At which biaxial strain in the (001) plane does the volume per atom of Al2Mo (P4/mmm) reach 19.391 Å³, within 0.040 Å³? We answer this with PBE calculations in the unnamed code. Calculations are available only at -1.5, -0.75, 0, +0.75 and +1.5 %.

At −0.75 %, the result is 18.948 Å³. Because stretching a crystal usually gives it more volume, a value that is too low points to 0 %. It gives 19.165 Å³. Linear estimation puts the target at about +0.78 %. The nearest setting available is +0.75 %, giving 19.384 Å³. This is within tolerance of the target, and no further runs are needed.